We screen 10 crystals that contain chromium for an elastic constant C11 of 346.6 GPa, allowing 10.0 GPa, with sequential PET-OMat-S calculations in UPET. The following table collects the formation energy of each candidate as obtained in earlier calculations.

| candidate | structure | formation energy (eV/atom) |
|---|---|---|
| CrMo5N6 | P-3m1 | -0.50 |
| NbCrW2AsP | P4mm | -0.13 |
| HfCrWN3 | P3m1 | -0.70 |
| VCr2WN2 | P4mm | -0.47 |
| Ti2Nb3CrN6 | P3m1 | -1.13 |
| Hf4Cr2CN | P-3m1 | -0.46 |
| CrMoSe6 | Fm-3m | 0.23 |
| TaCrAlC | P6_3mc | -0.32 |
| Cr2TeSe | P-3m1 | -0.14 |
| VMn4Cr2W | R-3m | -0.01 |

The choice of candidates follows a trend seen in earlier results for crystals that contain chromium. In these, a higher formation energy usually comes with a lower elastic constant C11.

Our first calculation, for Ti2Nb3CrN6, gives 418.6 GPa.

This is too high, so we turn to a crystal with a higher formation energy: HfCrWN3, with a formation energy of -0.70 eV/atom, gives 390.1 GPa.

A straight line through the last two results puts the target at a formation energy of about -0.04 eV/atom. Of the remaining candidates, VMn4Cr2W comes closest (-0.01 eV/atom) and gives 353.4 GPa.

VMn4Cr2W gives 353.4 GPa, within the tolerance, so the search stops here after three runs.